Finding the share of Te replaced by Se that gives Te (P3_121) its wanted density

The task: find the share of Te replaced by Se that gives Te (P3_121) a density of 4.945 g/cm³, within 0.020 g/cm³. We use rVV10 in the unnamed code. The available runs use 0, 33.3, 50, 91.7 and 100 %, and nothing lies in between.

We start at 100 % and obtain 4.894 g/cm³.

The search starts at the end of the available range, but the value there is too low. As a result, every remaining candidate lies on one side, and 91.7 % comes next. It yields 5.017 g/cm³. No available setting meets the target of 4.945 g/cm³. The neighbouring settings 91.7 % and 100 % bracket it, yet both miss the tolerance. Of the two, 100 % comes closest at 4.894 g/cm³, and a linear interpolation places the target near 96.6 %.